**Search over biaxial strain in the (100) plane for a target maximum atomic spin moment of Co5Ru (C2/m)**

Calculations with PBEsol, performed in VASP, were used to establish at which biaxial strain in the (100) plane the maximum atomic spin moment of Co5Ru (C2/m) came to 1.61 μB within a tolerance of 0.01 μB. Only the settings -3, -2, -1 and 0 % were accessible to the calculations.

The first run, at -3 %, gave 1.44 μB. Since the first run already lay at an end of the range and fell below the target, the remaining choices lay on a single side. The search moved to -1 %, where the result was 1.57 μB. From a linear estimate based on the last two runs, the target was expected at about -0.4 %. The next run, at 0 %, gave 1.64 μB. Between the neighbouring settings -1 % and 0 % the value passed the target of 1.61 μB, yet both results remained outside the tolerance. Setting 0 % gave the closest value, 1.64 μB, and a straight line through the two results reached the target near -0.4 %.